Question: at which biaxial strain in the (001) plane does the Fermi velocity of Si (Pm-3m) reach 13.22 ×10⁵ m/s, within 0.01 ×10⁵ m/s? We answer it with calculations using PBEsol in Quantum ESPRESSO. The available settings are 0, +0.75, +1.5 and +2.25 %. There are no runs at any other setting.

The first run is at 0 % and gives 13.31 ×10⁵ m/s. We started at one end of the settings and landed too high. So the search continues on the only side left, with +1.5 %, giving 13.13 ×10⁵ m/s. A linear estimate from the last two runs gives about +0.75 %. The closest available setting is +0.75 %, and it gives 13.22 ×10⁵ m/s. That is close enough to 13.22 ×10⁵ m/s, within the tolerance, so the search ends after three runs.